This search looks for the strain along [010] under uniaxial stress that gives Si4Ge5Sn (Cm) a minimum direct gap of 0.608 eV, with a tolerance of 0.005 eV. All runs use PBE in CP2K 2026.2. Before these calculations, all structures had been relaxed with PBEsol. Runs are available only at -1.5, -0.75, 0, +0.75 and +1.5 %.

The first run, at -1.5 %, gives 0.543 eV.

The starting setting lay at the limit of the range, and its value was below the target. All remaining candidates lay on one side of it. 0 % was tried next and gave 0.610 eV. The target of 0.608 eV is met within the tolerance, and the search is complete.